The question here is at which strain along [110] under uniaxial stress the band gap of HfO2 (rutile) reaches 5.279 eV, within 0.006 eV. We answer it with HSE03 calculations in VASP 6.6.1. The atomic positions and cell shapes were relaxed in advance, using PBEsol. The available settings are limited to 0, +1, +2 and +3 %.

At +1 %, the first calculation yields 5.235 eV. Since the value is too low and one run shows no direction, we add a run at +2 %. It comes out at 5.192 eV. The last two runs, joined by a straight line, put the target at roughly 0.0 %. At 0 %, the closest setting to that, the result is 5.279 eV. That is within the tolerance, so the search ends here.